This section seeks the isotropic strain that brings the pressure of Zr (hcp) to -2.6 GPa, within 0.3 GPa. The calculations are done with r2SCAN in the unnamed code. Only the settings +0.5, +1, +1.5, +2, +2.5 and +3 % were available for the runs.

A first run is made at +0.5 % and gives -1.4 GPa. It is known that compressing the lattice raises the pressure. With the present value too high, the next run therefore uses +2 %, which yields -5.1 GPa. Drawing a straight line through the last two results puts the target at about +0.99 %, so the next run is at +1 %, the nearest setting available. It gives -2.7 GPa. Since this result is close enough to the target of -2.6 GPa, the search ends.

For reference, every run discussed in this section is collected in the following table in chronological order.

| strain (%) | pressure (GPa) |
|---|---|
| 0.5 | -1.4 |
| 2 | -5.1 |
| 1 | -2.7 |